Log: screening crystals of space group P31m by volume per atom

Question for this entry: which of the 13 crystals of space group P31m reaches a volume per atom of 19.393 Å³ (within 0.800 Å³)? Each candidate gets its own PET-OMAD-S calculation in UPET 0.3.1.

Candidates with their mean atomic mass, known in advance:

| candidate | mean atomic mass (u) |
|---|---|
| Al3Ga2BN6 | 26.27 |
| Ti3Ta3Si2B | 83.71 |
| MgZn5O6 | 37.27 |
| Na2LiGa3Se3S3 | 49.60 |
| Mg2Zn3CdSe3S3 | 57.52 |
| Al3GaIn5Sb3As6 | 85.53 |
| Al2GaIn3N6 | 46.02 |
| Hg3Pb3TeSe2S3 | 133.76 |
| Al6AsN5 | 25.57 |
| Mg5ZnTe6 | 79.38 |
| Zn6Te5S | 88.53 |
| Sr3Zn6Sb3AsP2 | 77.15 |
| Zn3Hg3TeSe2S3 | 98.30 |

For crystals of space group P31m, earlier results suggest that when the mean atomic mass is higher, the volume per atom is mostly larger as well. That guides my next pick.

1. I started with Al6AsN5 and got 11.974 Å³.
2. That falls short, so I went to a higher mean atomic mass with Mg2Zn3CdSe3S3 (57.52 u): 22.760 Å³.
3. Linear estimate: mean atomic mass about 47.55 u. Nearest remaining: Al2GaIn3N6, 46.02 u. Result: 13.091 Å³.
4. The last two results point, along a straight line, to a mean atomic mass near 53.52 u. I ran Na2LiGa3Se3S3, whose mean atomic mass is 49.60 u, and got 19.297 Å³.

Close enough to 19.393 Å³. This is the one.